We now ask which of 12 crystals that contain indium has a mean nearest-neighbour distance of 2.81 Å, within 0.04 Å, calculating the mean nearest-neighbour distance for one candidate at a time with MACE-MPA-0 in MACE 0.3.16.

As a guide, the following table gives the known mean atomic mass of each candidate.

```json
[
  {"candidate": "ScAlGa2In4O12 (P1)", "mean atomic mass (u)": 43},
  {"candidate": "Ti12GaIn2Sn (P-6m2)", "mean atomic mass (u)": 62},
  {"candidate": "TiInH2O4 (Pm)", "mean atomic mass (u)": 29},
  {"candidate": "GaInAsP (C2)", "mean atomic mass (u)": 73},
  {"candidate": "AlGa3InBP6 (P1)", "mean atomic mass (u)": 46},
  {"candidate": "GaIn3As2N2 (P-4m2)", "mean atomic mass (u)": 74},
  {"candidate": "LiInS2 (Pna2_1)", "mean atomic mass (u)": 46},
  {"candidate": "Al2GaInP4 (Cm)", "mean atomic mass (u)": 45},
  {"candidate": "La2InNi2 (P4/mbm)", "mean atomic mass (u)": 102},
  {"candidate": "Ga2InBN4 (Cm)", "mean atomic mass (u)": 40},
  {"candidate": "Al2Ga3InAs6 (Cm)", "mean atomic mass (u)": 69},
  {"candidate": "InSn3 (Cu3Au type)", "mean atomic mass (u)": 118}
]
```

Since earlier results for crystals that contain indium mostly pair a higher mean atomic mass with a larger mean nearest-neighbour distance, we can use the mean atomic mass to steer the search among these candidates.

For the first candidate, TiInH2O4, the mean nearest-neighbour distance comes to 1.44 Å. To raise the result, a candidate with a higher mean atomic mass is selected: La2InNi2 (102 u), giving 2.82 Å. That falls within the tolerance, so the search ends here with this crystal after two runs.